Using SevenNet 0.13.0 with SevenNet-l3i5, we search for the strain along [11-20] under uniaxial stress at which the volume per atom of AlGa3O6 (R3) equals 9.762 Å³ to within 0.008 Å³. Keep in mind that runs are possible at 0, +1.2, +2.4 and +3.6 % and at no other settings.

Our starting point is 0 %. There the result is 9.714 Å³. The result is too low. Physics helps with the next choice here: stretching a crystal usually gives it more volume. Following this, we move to +2.4 %, which gives 9.816 Å³. If we draw a straight line through the last two results, it meets the target near +1.1 %. We therefore run at +1.2 %, the closest available setting, and obtain 9.764 Å³. This is within the tolerance, so the search ends here.